The question here is at which thickness of a hydrogen-capped film with (11-20) faces the ionisation energy of Ge (P6_3/mmc) reaches 4.8 eV, within 0.1 eV. I answer it with calculations using r2SCAN in GPAW. For reference, the settings that can be run are 4, 6, 8 and 10 Å. Values in between cannot be computed directly.

I start at 6 Å, which gives 5.1 eV.
That is too high. With one run it is not yet clear which way to go, so a second run is made at 8 Å. It gives 4.8 eV.
The target of 4.8 eV is now met within the tolerance, so the search ends after two runs.